We want to find the pressure at which ZnCd3S4 (P-43m) has a minimum direct gap of 1.523 eV, give or take 0.009 eV. The runs use PBE in FLEUR. We started from structures that had been relaxed with LDA. Only the following settings are available for runs: 0, 1.5, 3, 4.5 and 6 GPa.

Our first setting is 0 GPa, which gives 1.422 eV. With the first run at the end of the range already too low, every remaining candidate lies on one side. The workflow picks 3 GPa and obtains 1.519 eV. The result of 1.519 eV at 3 GPa is within tolerance, and the search ends here after two runs.